Which of the films that contain oxygen has the wanted electron affinity

Of 14 films that contain oxygen, I want the one whose electron affinity is 4.5 eV, within 0.2 eV. Calculations with PBE in CP2K are done for one candidate at a time.

For each candidate, the table below lists the band gap from earlier calculations.

| candidate | crystal structure | film | band gap (eV) |
|---|---|---|---|
| ZrHfO4(010) | – | 7 Å, O at the surface | 3.5 |
| Si2Ge2AsN3O2(100) | – | 10 Å, As at the surface | 1.3 |
| ScAlO3(001) | Pnma | 9.9 Å | 3.5 |
| Ba2TaBiO6(010) | C2/m | 6.1 Å | 2.8 |
| HfSnO4(100) | Cmmm | 6.8 Å | 1.6 |
| Y2Si2O7(110) | C2/m | 10.8 Å | 4.3 |
| CeO2(001) | I4_1/amd | 5.9 Å | 1.4 |
| MgCd2O3(11-20) | P3m1 | 7.0 Å | 1.1 |
| ZnCdSnO4(010) | – | 10 Å, Zn at the surface | 0.9 |
| SiO2(100) | P4_12_12 | 5.0 Å | 6.6 |
| LaAgO2(11-20) | R-3m | 5.8 Å | 2.1 |
| BaHgO2(11-20) | R-3m | 6.3 Å | 1.9 |
| TiO2(101) | rutile | 10.0 Å | 2.1 |
| ZrTi3O8(100) | Cmmm | 9.9 Å | 1.5 |

For films that contain oxygen, those whose band gap is larger have mostly had an electron affinity that is smaller, according to earlier results. That guides which candidate comes next. SiO2(100) is calculated first and gives 2.2 eV. Below target. The next choice is Y2Si2O7(110), with a smaller band gap of 4.3 eV, giving 2.1 eV. Y2Si2O7(110) does not follow the rule of thumb: its result moved away from the target. So band gap is not the whole story. The search goes on. Since the value is too low, a smaller band gap is needed. BaHgO2(11-20) has 1.9 eV and gives 2.0 eV. Against the tendency, BaHgO2(11-20) moved the value away from the target. Band gap is clearly not all that counts. I continue. Since the value is too low, a smaller band gap is needed. ZnCdSnO4(010) has 0.9 eV and gives 5.9 eV. A linear estimate from the last two results gives a band gap of about 1.3 eV. The closest remaining candidate is Si2Ge2AsN3O2(100) (1.3 eV). Its result is 3.8 eV. A straight line through the last two results puts the target at a band gap of about 1.2 eV. Of those left, MgCd2O3(11-20) comes nearest (1.1 eV). It gives 4.5 eV. This is the crystal that was looked for, so the search ends here.